At which pressure does the band gap of Li2V3MnO8 (R3m) come to 0.233 eV, within 0.010 eV? This question is answered here with PBE calculations in VASP. Only the settings 0, 2, 4 and 8 GPa were available for the runs.

Starting at 8 GPa, the calculation returns 0.200 eV. A value below the target was obtained in the first run, which used a setting at one end of the range. The search is therefore continued on the one remaining side, with 2 GPa. The result is 0.286 eV. The last two runs give a straight line that meets the target at roughly 5.7 GPa, and the run at the closest available setting, 4 GPa, gives 0.272 eV. Neither 4 GPa nor 8 GPa meets the tolerance, although the target of 0.233 eV lies between their results and the two settings are neighbours. The closest result is 0.200 eV, from 8 GPa. Drawing a straight line between both results gives about 6.2 GPa for the target.